Which of 10 crystals that contain molybdenum has a density of states near the Fermi level of 0.8 states/eV per atom, within 0.1 states/eV per atom? To find out, the density of states near the Fermi level is calculated with SCAN in VASP for one candidate at a time. Relaxation of the crystal structures had been carried out with PBEsol before the present calculations. Already available for all candidates is the mean atomic mass, listed in the following table.

```
candidate         mean atomic mass (u)
CuMo (P4/nmm)                     79.7
KCuMoN2 (P-4m2)                   45.3
NiRuMo6 (Pm-3)                    91.9
Ni3Mo (Pmmn)                      68.0
Mo3Ge (Pm-3n)                     90.1
NbMoN2 (P-6m2)                    54.2
TaMoC2 (R-3m)                     75.2
TaCo2Mo (Cmmm)                    98.7
Ti3Mo2N5 (R-3m)                   40.6
NiMo2 (fluorite)                  83.5
```

For crystals that contain molybdenum, earlier results link a higher mean atomic mass to a higher density of states near the Fermi level in most cases. The choice of the next candidate follows this rule.

The first candidate is NbMoN2, whose density of states near the Fermi level comes out at 0.4 states/eV per atom. This is too low, so a crystal with a higher mean atomic mass comes next: NiMo2, with 83.5 u. It gives 1.2 states/eV per atom. The linear estimate from the last two results is a mean atomic mass of about 68.9 u. Closest to this among those left is Ni3Mo at 68.0 u, giving 0.7 states/eV per atom. Here the target of 0.8 states/eV per atom is met, and the crystal in question has been found after three runs.